# Finding the thickness of a film with (001) faces that gives Sc3Ga2N5 (C2/m) the wanted mean nearest-neighbour distance

I want to know at what thickness of a film with (001) faces the mean nearest-neighbour distance of Sc3Ga2N5 (C2/m) comes to 2.0694 Å, within 0.0030 Å, and I determine this from PET-OMat-S calculations run in UPET. My runs are limited to 4.9, 9.8, 14.8 and 19.7 Å.

My first setting was 4.9 Å, which gives 2.0177 Å. I began at one end of the available settings. The value was too low, so the only settings left to try were on one side, and I continued with 9.8 Å. It gave 2.0364 Å. Closer, but still short of the target. Going further, to 14.8 Å, gives 2.0697 Å. That meets the target within tolerance. I ended the search after three runs.